The aim is to identify which of 9 crystals of space group P-4m2 that contain nitrogen has a minimum direct gap of 2.11 eV, within 0.10 eV. The minimum direct gap is calculated for one candidate at a time, using r2SCAN in GPAW. The formation energy of each candidate is known from earlier calculations and is listed below.

```
candidate	formation energy (eV/atom)
Al3BP2N2	-0.867
InBN2	-0.062
YGaN2	-0.952
Al2PN	-0.916
GaAlN2	-1.096
Al4SbP2N	-0.541
ScAlN2	-1.607
InAlN2	-0.774
B2AsN	0.050
```

In earlier results for crystals of space group P-4m2 that contain nitrogen, those with a higher formation energy have mostly shown a smaller minimum direct gap. The search makes use of this relation when selecting candidates. The first calculation is carried out for GaAlN2 and yields a minimum direct gap of 3.35 eV. Since the result exceeds the target, the next candidate should have a higher formation energy. Al4SbP2N, at −0.541 eV/atom, is selected and yields 0.56 eV. A straight line through the last two results places the target at a formation energy of about −0.849 eV/atom. Of the remaining candidates, Al3BP2N2 comes closest, at −0.867 eV/atom, and gives 0.83 eV. This is too low, so a crystal with a lower formation energy is chosen next: YGaN2, with a formation energy of −0.952 eV/atom. It gives 2.15 eV. This crystal is therefore the one sought, and the search ends after four runs.